# The mean nearest-neighbour distance of KNbO3 (Amm2) as a function of biaxial strain in the (100) plane

Calculations with PBEsol, run in VASP 6.6.1, were set up to find the biaxial strain in the (100) plane at which the mean nearest-neighbour distance of KNbO3 (Amm2) reached 2.096 Å, give or take 0.001 Å. Only a fixed set of settings was available for the simulations: -2.25, -1.5, -0.75 and 0 %.

The search began at 0 %, which gave 2.078 Å. Since the first run, at one end of the settings, had landed too low, the remaining candidates all lay on one side of it. The calculation at -1.5 % followed and returned 2.090 Å. The last two runs, joined by a straight line, pointed to roughly -2.25 %. At -2.25 %, the closest setting on offer, the result was 2.096 Å. This matched 2.096 Å closely enough, and the search was complete.